The question here is at which pressure the band gap of LiZnPS4 (I-4) reaches 2.655 eV, within 0.004 eV. It is answered with PBE calculations in the unnamed plane-wave code. Calculations for this entry are available only at 0, 0.5, 1 and 2 GPa.

A first calculation at 0 GPa returns 2.685 eV.

Too high at the extreme setting, so the next run moves inward. At 1 GPa the result is 2.643 eV.

By a linear estimate from the last two runs, the target should lie near 0.71 GPa. Using the closest available setting, 0.5 GPa, gives 2.664 eV.

Between the neighbouring settings 0.5 GPa and 1 GPa the result passes the target of 2.655 eV, but neither of them lands within the tolerance. The best available is 0.5 GPa, which gives 2.664 eV, and a straight line drawn between the two results meets the target at about 0.71 GPa.

For reference, every run mentioned so far appears below, in the sequence in which it was performed.

```
pressure (GPa)  band gap (eV)
0                       2.685
1                       2.643
0.5                     2.664
```